**Finding the strain along [110] under uniaxial stress at which AlAs (zinc blende) reached a chosen uniaxial stress**

In this example we wanted to know at which strain along [110] under uniaxial stress the uniaxial stress of AlAs (zinc blende) reached −1.6 GPa, within 0.4 GPa. We answered this with r2SCAN calculations in the unnamed plane-wave code. We restricted ourselves to -3, -1.5, +1.5 and +3 %, because no calculations could be carried out at any other setting.

As a starting point we chose +1.5 %. The result was 1.7 GPa. At this point the value was too high. We knew that more stretching needs more tensile stress, so we chose −3 % as the next setting, on the side that this pointed to. It gave −3.8 GPa.

A linear estimate from the last two runs put the target near −1.2 %. We used −1.5 %, the closest setting we could take, and obtained −1.8 GPa. This was within the tolerance, so the search stopped here.